The task is to find a crystal among 11 films that contain nitrogen whose ionisation energy is 6.524 eV. A deviation of 0.200 eV is allowed. We calculate one candidate after another with revPBE in GPAW 26.7.0. These calculations start from structures relaxed with PBEsol. Previous calculations provide the band gap for all candidates. They are listed in the following table.

```
candidate      crystal structure                     film  band gap (eV)
Sc3In2N5(001)                  –  11 Å, In at the surface           0.24
BN(11-20)               wurtzite                    7.6 Å           4.03
AlN(11-20)              wurtzite                    6.2 Å           2.90
SiGeN2O(001)                P2_1                    4.8 Å           2.64
Si2GeN4(010)              P2_1/m                    4.4 Å           0.76
ScInN2(110)               P4/mmm                    9.1 Å           0.15
Ge3N4(0001)               P6_3/m                    7.7 Å           0.90
Sc2Al3N5(001)                  –  10 Å, Sc at the surface           0.47
Al3In2N5(001)                  –  10 Å, In at the surface           0.28
Sc2GaN3(010)                Immm                    8.9 Å           0.93
Sc3Al2N5(001)                  –  11 Å, Al at the surface           0.29
```

For films that contain nitrogen, earlier results link two properties. A larger band gap mostly comes with a higher ionisation energy. We pick candidates with this in mind.

1. We start with Sc3Al2N5(001). The result is 5.226 eV.
2. We are below the target. Next is Ge3N4(0001), with a larger band gap of 0.90 eV. Its result is 5.810 eV.
3. The last result is too low. We therefore try Sc2GaN3(010), whose band gap of 0.93 eV is larger. This gives 3.911 eV.
4. Against the rule of thumb, Sc2GaN3(010) moved the result away from the target. So the band gap does not explain everything. The search continues. We are below the target. Next is AlN(11-20), with a larger band gap of 2.90 eV. Its result is 5.720 eV.
5. A straight line through the last two results puts the target at a band gap of about 3.78 eV. Of the remaining candidates, BN(11-20) comes nearest, with 4.03 eV. It gives 6.503 eV.

This is the crystal we were looking for. The search stops here.